Target: a volume per atom of 12.66 Å³ for HfTiO4 (I-4m2), within 0.01 Å³. The strain along [001] under uniaxial stress is varied, and each run is calculated with PBEsol in VASP 6.6.1. Only the settings -1, 0, +1 and +2 % are accessible to the calculations.

Starting at 0 %, the result is 12.56 Å³. Because stretching a crystal usually gives it more volume, a value that is too low points to the next setting, +2 %. It gives 12.66 Å³. This is within tolerance of the target, 12.66 Å³, and the search ends after two runs.